### Tuning the in-plane stress of Ta3NbV2N6 (P321) by biaxial strain in the (0001) plane

This section determines the biaxial strain in the (0001) plane at which the in-plane stress of Ta3NbV2N6 (P321) reaches 4.37 GPa, within 1.00 GPa. The answer is obtained from PET-OMat-S calculations in UPET. The available runs are restricted to the settings -1.6, -0.8, +0.8 and +1.6 %.

At -0.8 %, the first run yields -4.95 GPa. It is known that more stretching needs more tensile stress. With the present value too low, the appropriate next setting is +0.8 %, and it gives 4.88 GPa. The result agrees with the target of 4.37 GPa within the tolerance, so no further run is needed.